# Finding the strain along [100] under uniaxial stress that gives Mg3CdF8 (Cmmm) a desired volume per atom

For Mg3CdF8 (Cmmm), we searched for the strain along [100] under uniaxial stress that brings the volume per atom to 12.37 Å³, allowing a deviation of 0.02 Å³, using PET-OMAD-S as implemented in UPET. Runs are available at 0, +1.5, +3 and +4.5 % and at no other settings.

At +1.5 %, the starting point, the result is 12.14 Å³. The value so far is too low. Since stretching a crystal usually gives it more volume, the next run moved to +3 %, which gave 12.26 Å³. A straight line through the last two runs reaches the target at about +4.4 %. The nearest available setting is +4.5 %, which gives 12.37 Å³. The run at +4.5 % gives 12.37 Å³, which meets the target, so we stop here after three runs.